The aim is to establish the strain along [110] under uniaxial stress for which the volume per atom of GeSn (I-4m2) lies within 0.020 Å³ of 22.430 Å³. To this end, runs at several settings were made with PBEsol in VASP. Calculations can be performed only at the following settings: -1, 0, +1 and +2 %.

The search begins at +2 %, where the value obtained is 22.793 Å³. The next run uses 0 % and gives 22.551 Å³. This setting was chosen because the value so far was too high, and stretching a crystal usually gives it more volume.

According to a straight line through the last two points, the target lies at about -1.0 %. Of the available settings, -1 % is nearest. It yields 22.442 Å³. It agrees with the target of 22.430 Å³ within the tolerance, which concludes the search.